Finding the pressure that gives AlSbP2Br2 (P2/m) the change in volume per atom I want

Which pressure brings the change in volume per atom of AlSbP2Br2 (P2/m) to −2.320 %, within 0.300 %, can be answered with PET-MAD-S 1.6 calculations in UPET, and that is what was done here. Runs are only possible at 1, 2, 3 and 4 GPa, so the answer has to come from one of those settings.

A first calculation at 2 GPa comes out at −4.333 %. The value is below the target. With only one run there is no way to know which direction helps, so a second calculation at 3 GPa follows and yields −6.158 %.

Drawing a straight line through the two most recent points puts the target near 0.9 GPa, so the next run is at 1 GPa, the closest setting available, and it yields −2.296 %. That meets the target within the tolerance, so we can stop here.